This section seeks the biaxial strain in the (001) plane at which ZrHf2MoO8 (P2) attains a density of 6.64 g/cm³, to within 0.01 g/cm³, using PET-OMat-S as implemented in UPET. Calculations are available only at -0.8, 0, +0.8 and +1.6 %, so the answer can be given only in terms of these settings.

The search begins at 0 %, where the calculation yields 6.59 g/cm³. It is established that stretching a crystal usually lowers its density. As the value found up to this point is too low, the search continued at -0.8 %, where the calculation gave 6.64 g/cm³. The target is met at -0.8 %, where the value comes to 6.64 g/cm³, and two runs were needed in all.